# Finding the pressure at which ScAlN2 (P3m1) reaches a target mean nearest-neighbour distance

The task is to find the pressure at which ScAlN2 (P3m1) has a mean nearest-neighbour distance of 1.933 Å, to within 0.001 Å. Each run uses PBE in Quantum ESPRESSO. Runs can only be done at 0, 3, 6 and 9 GPa. Nothing in between is available.

Starting at 9 GPa, the calculation returns 1.924 Å. We know that pressure usually brings the atoms closer together. With the value so far too low, the next setting to try is 6 GPa. It gives 1.933 Å. This lies within the tolerance, and the search ends.